Calculations with PBEsol in Quantum ESPRESSO 7.5 serve to find the biaxial strain in the (001) plane at which the density of SnSe (rock salt) equals 6.49 g/cm³ within 0.02 g/cm³. Calculations are available only at -2, -1, 0, +1 and +2 %.

Starting at 0 %, the result is 6.26 g/cm³. The result is too low, and because stretching a crystal usually lowers its density, the search moves to -1 %, where the value is 6.38 g/cm³.

A linear estimate from the last two runs puts the target near -1.9 %. The closest setting available is -2 %, which gives 6.50 g/cm³. With this value inside the tolerance, no further runs are needed.